To find the share of Al replaced by B at which the volume per atom of Al5GaAs6 (Cm) is 21.70 Å³, within 0.40 Å³, I ran a series of calculations with PET-OMat-S in UPET 0.3.1. The settings open to us are 0, 20, 60, 80 and 100 %, and no other values can be run.

The first setting was 80 %, with a result of 16.89 Å³.

It was too low, and without a second point I had no idea which way to go, so I ran 20 % as well, giving 21.88 Å³.

Since this lies within the tolerance, the search was complete after two runs.

Interpolating between the runs, exactly 21.70 Å³ would be reached at about 22.2 %.